### Biaxial strain in the (001) plane as a control on the mean nearest-neighbour distance of PdPtIr2Si4 (Pm)

The aim here is to find the biaxial strain in the (001) plane at which PdPtIr2Si4 (Pm) attains a mean nearest-neighbour distance of 2.4138 Å, to within 0.0006 Å. The mean nearest-neighbour distance is computed with PET-MAD-S 1.6 in UPET 0.3.1. Calculations are available only at the following settings: -1.6, -0.8, 0, +0.8 and +1.6 %.

The search opens with a run at 0 %, which gives 2.4080 Å.

The current value is too low, and the physics offers a clear guide here: stretching a crystal usually moves its atoms apart. Following this, the search turns to +1.6 %, where the value is 2.4135 Å.

This meets the target of 2.4138 Å within the tolerance, which concludes the search after two runs.